## Film height of ZrHfS4 (single layer) as a function of biaxial strain in its plane

The question is which biaxial strain in its plane brings the film height of ZrHfS4 (single layer) to 2.874 Å, within 0.010 Å. It is answered with PET-OMAD-S in UPET. The data set covers -3, -1.5, 0, +1.5 and +3 % and no other settings.

Run 1 is at 0 %. The result is 2.906 Å. Too high. A single run gives no direction, so we try +1.5 %. The result is 2.853 Å. The search ends without a match. The target, 2.874 Å, falls between the results for 0 % and +1.5 %. These are neighbouring settings, but neither is close enough. +1.5 % comes closest, at 2.853 Å. Linear interpolation puts the target near +0.9 %.